I wanted to find which of 8 crystals that contain phosphorus has a minimum direct gap of 1.83 eV, within 0.05 eV, calculating the minimum direct gap for one candidate at a time with G0W0@PBE in VASP. Before these calculations, I relaxed all structures with rVV10. Known mean atomic mass of the candidates:

| candidate | structure | mean atomic mass (u) |
|---|---|---|
| GaB2PN2 | Cm | 25.1 |
| AlB2PN2 | Cm | 17.9 |
| SrPbPBr | Pmm2 | 101.4 |
| SrPbPCl | Pmm2 | 90.3 |
| BP | zinc blende | 20.9 |
| SiGeP2 | P3m1 | 40.7 |
| GaAsP2Te6 | R3 | 97.2 |
| GaAsP2Se6 | R3 | 68.0 |

To choose among the candidates, I rely on earlier results for crystals that contain phosphorus, which show that those with a higher mean atomic mass mostly have a smaller minimum direct gap.

My first calculation was for GaAsP2Te6. It gave 0.80 eV. The result is below the target. Next came GaAsP2Se6, with a lower mean atomic mass of 68.0 u, which gave 1.34 eV. Linear estimate: mean atomic mass of about 41.5 u. Nearest remaining candidate: SiGeP2, 40.7 u. Result: 1.82 eV. This is the crystal the search was meant to find, and no further candidates need checking.